**Searching films with (110) faces for a wanted work function**

Among 14 films with (110) faces, which one reaches a work function of 3.613 eV, within 0.090 eV? We calculate the work function with PBEsol in VASP 6.6.1, candidate by candidate. For each candidate, earlier calculations provide the mean nearest-neighbour distance. These values are collected below.

| candidate | crystal structure | film | mean nearest-neighbour distance (Å) |
|---|---|---|---|
| YAg(110) | CsCl type | 7.6 Å | 3.0251 |
| LiMg2Pt(110) | Heusler | 4.5 Å | 2.6514 |
| WMo6(110) | C2/m | 12.9 Å | 2.6215 |
| HfCoSi(110) | half-Heusler | 10.1 Å | 2.3827 |
| Sr(110) | bcc | 16.5 Å | 3.9839 |
| Sr2Ca3(110) | – | 10 Å, Sr at the surface | 3.8097 |
| YMg(110) | CsCl type | 16.1 Å | 3.2213 |
| W2MoSi6(110) | I4/mmm | 4.5 Å | 2.5213 |
| LiAl2Rh(110) | Heusler | 6.4 Å | 2.5440 |
| Al4Cu3Pt2(110) | – | 12 Å, Pt at the surface | 2.4388 |
| TiRhAs(110) | half-Heusler | 6.2 Å | 2.4596 |
| TiCo2Sn(110) | Heusler | 6.4 Å | 2.4862 |
| MnFeNi2(110) | Pmmm | 8.0 Å | 2.4143 |
| TaMo(110) | CsCl type | 9.0 Å | 2.7084 |

Among films with (110) faces, a larger mean nearest-neighbour distance mostly goes with a smaller work function. Earlier results show this. It guides which candidate to try next.

We calculate WMo6(110) first. Its work function is 4.414 eV. The last result is too high. So the next candidate has a larger mean nearest-neighbour distance: YMg(110), at 3.2213 Å. It gives 3.634 eV. This is the crystal we wanted. No further candidates are needed.